**Tuning the mean nearest-neighbour distance of Si7GeC8 (P3m1) by strain along [0001] under uniaxial stress**

The aim was to find the strain along [0001] under uniaxial stress at which the mean nearest-neighbour distance of Si7GeC8 (P3m1) reached 1.898 Å, within 0.002 Å. This was done with PBE calculations in VASP. Runs could be performed only at -1.5, -0.75, 0, +0.75 and +1.5 %.

Starting at 0 %, the first result was 1.901 Å.
The value so far was too high. Since stretching a crystal usually moves its atoms apart, the next run used −1.5 %, which gave 1.885 Å.
Since the target fell between the values at −1.5 % and 0 %, −0.75 % was chosen next. It gave 1.893 Å.
For −0.75 % and 0 %, two neighbouring settings, the results enclosed the target of 1.898 Å without either coming within the tolerance. I therefore recorded 0 % as the closest, with 1.901 Å. Along a straight line between the two results, the target was reached at about −0.28 %.